The defect formation energy was to come to 0.530 eV, within 0.080 eV, for one of 12 point defects in crystals that contain cobalt. The candidates were calculated singly with PBE in Quantum ESPRESSO 7.5.

Values of the maximum shift of a host atom from earlier calculations are given below for all candidates.

| candidate | crystal structure | defect | max. shift of a host atom (Å) |
|---|---|---|---|
| CoSi | P2_13 | Si vacancy, cell of 31 atoms | 0.087 |
| CoPtO2 | R-3m | Pt vacancy, cell of 27 atoms | 0.075 |
| Co3W | Cu3Au type | C interstitial, cell of 33 atoms | 0.066 |
| Sr2Co2O5 | P4/mmm | O vacancy (next to 2 Co), cell of 35 atoms | 0.149 |
| FeCo | CsCl type | Co-on-Fe antisite, cell of 32 atoms | 0.030 |
| CoNiCu | P3m1 | Co vacancy, cell of 26 atoms | 0.054 |
| MnCoNiSn | F-43m | Ni-on-Mn antisite, cell of 32 atoms | 0.026 |
| Co23B6 | Fm-3m | B interstitial, cell of 30 atoms | 0.035 |
| Co3Sn2S2 | R-3m | S vacancy, cell of 27 atoms | 0.151 |
| CoMoSi | half-Heusler | Si-on-Mo antisite, cell of 24 atoms | 0.018 |
| Ti2Al3Co3 | P-4m2 | Ti vacancy (next to 8 Al and 4 Co), cell of 31 atoms | 0.241 |
| Co3NiSi4 | R3 | Ni vacancy, cell of 31 atoms | 0.103 |

Among point defects in crystals that contain cobalt, earlier results had shown that the defect formation energy was mostly higher where the maximum shift of a host atom was larger. The candidates were picked with this in mind. The calculation for the B interstitial in Co23B6, taken first, gave 0.871 eV. This was too high, so a crystal with a smaller maximum shift of a host atom came next: the Si-on-Mo antisite in CoMoSi, whose maximum shift of a host atom was 0.018 Å. It gave -1.317 eV. From the last two results, a linear estimate placed the target near a maximum shift of a host atom of 0.032 Å. The candidate closest to this, the Co-on-Fe antisite in FeCo with 0.030 Å, gave 0.519 eV. Its result matched 0.530 eV within the tolerance, which made it the crystal looked for.